### Screening crystals that contain selenium for a target volume per atom

The task is to find, among 13 crystals that contain selenium, a crystal whose volume per atom is 26.475 Å³ to within 0.400 Å³. The volume per atom is computed with PBEsol in SIESTA, one crystal after another.

The table lists the mean atomic mass of the candidates, which is known in advance.

| candidate | mean atomic mass (u) |
|---|---|
| Ba3Te2Se (P-6m2) | 124.4 |
| Sr4ScNbSe8 (C2/m) | 80.0 |
| Re2MoSeO12 (P4mm) | 46.2 |
| CdPtTeSe (P4/mmm) | 128.5 |
| GaInCu2Se4 (I-4) | 78.4 |
| Pb6Te5Se (P2/m) | 163.3 |
| Hg4Se3S (P3m1) | 133.9 |
| BiSbSe3 (R3m) | 113.5 |
| Cd2Sn5PbTe6Se2 (Fmmm) | 121.8 |
| Ge5Te4Se (R3m) | 95.3 |
| ZrSnSe4 (Cmmm) | 87.6 |
| In2CuAgSe4 (Ama2) | 89.6 |
| YAgSe2 (P2_12_12_1) | 88.7 |

Previous results for crystals that contain selenium indicate that the volume per atom is mostly larger when the mean atomic mass is higher. That helps us choose among the candidates.

The first calculation, for Cd2Sn5PbTe6Se2, gives 29.545 Å³. That is too high, so the next candidate has a lower mean atomic mass: BiSbSe3, with 113.5 u. It gives 26.438 Å³. So this is the crystal we were looking for.